At what share of Se replaced by S does the density of ZnSe (zinc blende) reach 4.385 g/cm³, to within 0.050 g/cm³? We answer this with AM05 calculations in SIESTA. Since calculations could be done at 0, 25, 50, 75 and 100 % only, the question must be answered among these values.

We begin at 100 % and obtain 4.104 g/cm³. 50 % comes next, because the first run sat at an extreme of the range and fell short. It gives 4.694 g/cm³.

The linear estimate from the last two runs is about 76 %. The nearest setting we can use is 75 %, giving 4.411 g/cm³. We have thus reached 4.385 g/cm³ within the tolerance, and the search finishes here.

For reference, the table below gathers all the runs, in the order in which they were made.

| share replaced (%) | density (g/cm³) |
|---|---|
| 100 | 4.104 |
| 50 | 4.694 |
| 75 | 4.411 |